This search determined the biaxial strain in the (001) plane at which the minimum direct gap of SiGe5N8 (I-4) equalled 3.765 eV within 0.040 eV, using HSE06@PBE in GPAW. The crystal structures had been relaxed beforehand with PBE. Only the settings -3, -1.5, 0, +1.5 and +3 % were open to calculation.

At 0 %, the starting point, the result was 3.493 eV. Because the value was too low and the direction of change was not yet known, -3 % was tried next, with a result of 3.769 eV. With 3.769 eV at -3 %, the target of 3.765 eV was met after two runs.